Which pressure gives AlCu (CsCl type) a lattice parameter a of 2.898 Å? The tolerance is 0.003 Å. Runs with PET-OMAD-S in UPET 0.3.1 settle this. Only the settings 0, 2, 4, 6 and 8 GPa are available for runs.

The first run, at 4 GPa, gives 2.925 Å. It is known that pressure usually shortens the lattice parameters. The value reached so far is too high. The next run therefore uses 6 GPa. Its result is 2.911 Å.

A straight line through the last two runs reaches the target at about 7.9 GPa. The nearest available setting is 8 GPa. It gives 2.898 Å. This lies within the tolerance, and the search ends.

The runs are summarized below. The rows follow the sequence of calculations.

```
pressure (GPa)	a (Å)
4	2.925
6	2.911
8	2.898
```